Finding a crystal with the wanted volume per atom among crystals of space group Cm

We have 14 crystals of space group Cm and want the one whose volume per atom is 25.5 Å³, give or take 0.8 Å³. Using PET-MAD-S 1.6 in UPET, we compute the volume per atom candidate by candidate. Here are the candidates with their known mean atomic mass:

```
candidate,mean atomic mass (u)
La3AgAu3Sn4,144.58
Ga2B3As2N3,36.37
Ti3Ta2CN4,57.35
K4Se5S,58.33
B3SbAs2,50.67
Al2Ga3InN6,38.50
Pt6Te5S,153.38
Zr2HfTiO8,44.73
Sc3AlGa3N7,33.50
Al8GaInSb10,80.90
TaNbN2,75.47
AlIn4BAs5P,75.22
AlSbP2,52.67
Sc5InN6,35.30
```

Earlier results give a guide for crystals of space group Cm: when the mean atomic mass is higher, the volume per atom is mostly larger as well.

We begin with Ti3Ta2CN4, which gives 10.3 Å³. The value is too low. Going to a higher mean atomic mass, the next candidate is La3AgAu3Sn4 at 144.58 u, giving 25.2 Å³. That does it: La3AgAu3Sn4 gives 25.2 Å³, within tolerance, after two runs.